I look for the share of Cu replaced by Ag at which the volume per atom of Mg3Cu5 (C222) comes to 15.99 Å³, within 0.20 Å³, using LDA in VASP. Runs were possible only at 0, 40, 60, 80 and 100 %, so the answer is limited to these settings.

The run at 60 % comes first and gives 15.33 Å³.
Too low so far. Since a single run does not fix the direction, I run at 0 % as well and get 13.33 Å³.
A linear estimate gives about 80 %. The nearest setting to that is 80 %, where the result is 15.97 Å³.
This falls within the tolerance, so I ended the search.